Minimum direct gap of Ba2Sn3PbO9 (P4/mmm) as a function of strain along [100] under uniaxial stress

The aim is to set the strain along [100] under uniaxial stress so that Ba2Sn3PbO9 (P4/mmm) reaches a minimum direct gap of 1.232 eV, to within 0.007 eV. Calculations with PBEsol in CP2K are used for this. The geometries come from an earlier relaxation with r2SCAN. Bear in mind that the runs are limited to 0, +1, +2 and +3 %.

Run one, at 0 %, returns 1.333 eV.

Starting at an extreme setting gave a value that was too high. Only one direction is now open. The next run uses +1 % and returns 1.282 eV.

Fit a straight line to the last two points. It meets the target at about +2.0 %. So the next run is at +2 %, the nearest setting, and gives 1.233 eV.

That lies within the tolerance. The search is complete after three runs.